# Finding a target Debye temperature among crystals that contain copper

Which of 12 crystals that contain copper has a Debye temperature of 184.2 K, within 9.0 K? The Debye temperature is calculated with PET-MAD-S 1.6 in UPET 0.3.1, one candidate at a time.

We already know the mean atomic mass of every candidate. The values are listed here.

| candidate | structure | mean atomic mass (u) |
|---|---|---|
| MgCu3Se2S2 | P3m1 | 55 |
| SrCaCu2P2 | P-3m1 | 53 |
| Al4CuMo | I4/mmm | 45 |
| Cu2AgSn | Pmmn | 88 |
| Be2GaCuS4 | I-42m | 35 |
| Cu2GeS3 | Cm | 49 |
| TiCu4Pt | F-43m | 83 |
| GaCu6Sn | Pmm2 | 71 |
| TaAl6Cu | P4/mmm | 51 |
| CdCu2SiSe4 | I-4 | 73 |
| Al2CuPt | P3m1 | 78 |
| Cu3Au5Sn8 | P2/m | 133 |

For crystals that contain copper, a higher mean atomic mass mostly goes with a lower Debye temperature. The search uses this trend to pick candidates.

The first candidate is Cu2GeS3. Its Debye temperature comes out at 299.2 K. Since the result is too high, TiCu4Pt comes next. Its mean atomic mass of 83 u is higher. The calculation gives 369.5 K. TiCu4Pt does not follow the rule of thumb. Its result is further from the target. Other factors besides the mean atomic mass must matter. We go on. Since the result is too high, Cu3Au5Sn8 comes next. Its mean atomic mass of 133 u is higher. The calculation gives 186.5 K. The crystal matches the target within the tolerance. The search ends.